Which of 14 crystals that contain iron has a net spin moment per atom of 1.136 μB, within 0.040 μB? We calculate the net spin moment per atom for one candidate at a time. Each run uses PBEsol in GPAW.

For each candidate, the density of states near the Fermi level is already known from previous calculations. The table collects them.

| candidate | structure | DOS within 0.2 eV of the Fermi level (states/eV per atom) |
|---|---|---|
| FeNi2Pt | Imma | 0.8 |
| AlFe3Co2 | P4/mmm | 0.8 |
| FeCoPtRh | Pmmm | 1.2 |
| FeCoPdRu | Pmmm | 1.3 |
| Ba2VFeO6 | Pmm2 | 0.3 |
| FeMoB2 | Pmc2_1 | 0.6 |
| FeCu2SnS4 | I-42m | 0.4 |
| TiFeO3 | R3c | 0.4 |
| FeAgPd2O4 | C2/m | 0.6 |
| TaFeSn2O6 | P4/mmm | 0.3 |
| FeNi3 | Pmmn | 0.9 |
| AlFeCu3Pd3 | P-4m2 | 0.6 |
| InFeO3 | R-3c | 0.6 |
| SrFeTeO | Cmcm | 0.6 |

Earlier data on crystals that contain iron help here. In these, the net spin moment per atom is mostly larger where the density of states near the Fermi level is higher. This tells us which candidate to try.

We start with FeCu2SnS4. The result is 0.471 μB.

We are below the target. Next is FeNi2Pt, with a higher density of states near the Fermi level of 0.8 states/eV per atom. Its result is 1.156 μB.

This is the crystal we were looking for. The search stops here.